## Finding the biaxial strain in the (0001) plane that gives GeBiSbTe4 (R3m) a target density

This search looks for the biaxial strain in the (0001) plane that brings the density of GeBiSbTe4 (R3m) to 7.026 g/cm³ within 0.010 g/cm³, using MACE with MACE-MPA-0. You can choose from -2, -1, 0, +1 and +2 %. Other settings cannot be run.

Our first setting is 0 %, which gives 6.923 g/cm³. The result so far is too low. Since stretching a crystal usually lowers its density, the next run moves to -1 %, which gives 6.978 g/cm³. Drawing a straight line through the last two points puts the target near -1.9 %. We run at -2 %, the closest setting we can use, and get 7.030 g/cm³. This meets the target within the tolerance. The search took three runs in total.